We want to find the biaxial strain in the (10-10) plane that brings the minimum direct gap of Al3AsP2 (P3m1) to 3.231 eV, give or take 0.010 eV, using HSE06@PBE in GPAW. We took structures that had already been relaxed with PBEsol. Runs can be done at 0, +0.75, +1.5 and +2.25 %, but not at any setting in between or beyond.

Our starting point is +2.25 %, which gives 2.945 eV. Starting at one end of the range gave a value below what we want. From here the search can only go one way, so we try +1.5 %. The result is 3.089 eV. A straight line through the last two runs reaches the target at about +0.76 %. The nearest available setting is +0.75 %, which gives 3.162 eV. Drawing a straight line through the last two points puts the target near +0.04 %, so we run at 0 %, the closest setting available, and get 3.229 eV. That falls close enough to 3.231 eV, and the search is done.